This search looks for the biaxial strain in the plane normal to [001] that brings the shortest interatomic distance of SnO (litharge) to 2.201 Å (tolerance 0.002 Å). Calculations use PBEsol in the unnamed plane-wave code. The available settings are limited to -1.52, -1.13, 0, +0.28, +1.02 and +2.7 %, and the answer must be sought among these.

Run 1 at 0 % gives 2.211 Å.

The value so far is too high. Since stretching a crystal usually moves its atoms apart, the next run uses -1.52 %, which gives 2.198 Å.

From a straight line through the two latest results, the target should be near -1.17 %. At -1.13 %, the closest option, the result is 2.202 Å.

Close enough to 2.201 Å, so we're done.

For the record, every run described so far is listed below in the order it was done.

| strain (%) | shortest distance (Å) |
|---|---|
| 0 | 2.211 |
| -1.52 | 2.198 |
| -1.13 | 2.202 |